I want to find the strain along [001] under uniaxial stress at which In5As2P3 (Cm) has a volume per atom of 26.674 Å³, within 0.010 Å³. For this, I run r2SCAN calculations in the unnamed code. My calculations are restricted to the settings -1.5, -1, -0.5 and 0 %, so I cannot evaluate any value in between.

My first calculation is at 0 %, with a result of 26.814 Å³. The last run left the value too high. Given that stretching a crystal usually gives it more volume, the next setting should be −1 %. With it I get 26.669 Å³. With 26.669 Å³ at −1 %, the target of 26.674 Å³ is met. I needed two runs.